Determination of the pressure at which SrTiSeO2 (Pmm2) attains a specified lattice parameter a

The task is to find the pressure at which SrTiSeO2 (Pmm2) has a lattice parameter a of 3.8143 Å, to within 0.0008 Å. The answer is sought through LDA calculations in the unnamed code. Calculations are available at the following settings only: 0, 2.5, 5 and 7.5 GPa.

At 0 GPa, the starting point, the result is 3.8039 Å.
The search began at the end of the range. That first value was too low. So the remaining settings all lie on one side. Next comes 5 GPa, which gives 3.8143 Å.
With 3.8143 Å at 5 GPa, the result is within tolerance, and the search ends after two runs.